This memo tracks a search over 11 crystals that contain caesium. Target formation energy: -1.589 eV/atom, within 0.080 eV/atom. Runs use r2SCAN+D4 in VASP, one crystal at a time. The mean atomic mass of each candidate is already known:

| candidate | structure | mean atomic mass (u) |
|---|---|---|
| Cs2IBr | P4/mmm | 118 |
| CsKS | half-Heusler | 68 |
| Cs3SbBr6 | Fm-3m | 100 |
| Cs3BiBr6 | Fm-3m | 109 |
| CsSeN | Amm2 | 75 |
| CsKSe | half-Heusler | 84 |
| CsKTe | half-Heusler | 100 |
| CsNO | Amm2 | 54 |
| CsCaIBr2 | Pmma | 92 |
| CsCN | Amm2 | 53 |
| CsSN | Amm2 | 60 |

In earlier results for crystals that contain caesium, mean atomic mass and formation energy mostly move in opposite directions. A higher mean atomic mass points to a lower formation energy. The next candidate is picked on that basis. We start with CsSN. Result: -0.064 eV/atom. Too high. Next is a crystal with a higher mean atomic mass: Cs3SbBr6, at 100 u. It gives -1.627 eV/atom. That matches the target of -1.589 eV/atom. This is the crystal sought.